Which of the crystals with the cubic perovskite structure reaches the wanted elastic constant C44

We search 11 crystals with the cubic perovskite structure for an elastic constant C44 of 24 GPa within 3 GPa, running PET-OMat-S in UPET for one candidate after another. The table lists the volume per atom of each candidate, taken from earlier calculations.

| candidate | volume per atom (Å³) |
|---|---|
| BaRuO3 | 13.3 |
| YMnS3 | 19.4 |
| TiVO3 | 11.5 |
| CsMnF3 | 17.0 |
| BaZrO3 | 15.2 |
| CsCdBr3 | 35.5 |
| BaTaO3 | 14.1 |
| CsSrI3 | 54.4 |
| SmAgO3 | 13.3 |
| BaTiO3 | 13.1 |
| RuPbO3 | 12.7 |

Previous results for crystals with the cubic perovskite structure show volume per atom and elastic constant C44 moving in opposite directions in most cases, with a larger volume per atom usually paired with a lower elastic constant C44. This guides the selection. The first candidate is CsCdBr3, with an elastic constant C44 of 10 GPa. That is too low, so a crystal with a smaller volume per atom comes next: YMnS3, with a volume per atom of 19.4 Å³. It gives 19 GPa. Below the target, so the search turns to a smaller volume per atom. CsMnF3, at 17.0 Å³, yields 31 GPa. The search ends here without a match. The results so far and the search rule put the wanted crystal at a volume per atom between 17.0 Å³ and 19.4 Å³, but none of the untried candidates falls in that range. The closest result was that of YMnS3, at 19 GPa.